# The biaxial strain in the (0001) plane that gives CoAsO3 (R3c) a chosen mean nearest-neighbour distance

The task is to find a biaxial strain in the (0001) plane for CoAsO3 (R3c). At that biaxial strain in the (0001) plane, the mean nearest-neighbour distance should be 1.931 Å, within 0.001 Å. Calculations with PBEsol in Quantum ESPRESSO 7.5 answer this. The settings at which a calculation may be performed are restricted to 0, +1, +2 and +3 %.

The first run is at 0 %. It gives 1.906 Å.

So far the result was too low. It is known that stretching a crystal usually moves its atoms apart. That pointed to +1 % as the next setting. The run gave 1.913 Å.

A straight line through the last two runs reaches the target at about +3.6 %. The nearest available setting is +3 %. It gives 1.931 Å.

The value is close enough to the target. No further runs are needed.

The table below lists every run. The runs appear in the order in which they were made.

\begin{tabular}{lr}
\hline
strain (\%) & mean nearest-neighbour distance (Å) \\
\hline
0 & 1.906 \\
1 & 1.913 \\
3 & 1.931 \\
\hline
\end{tabular}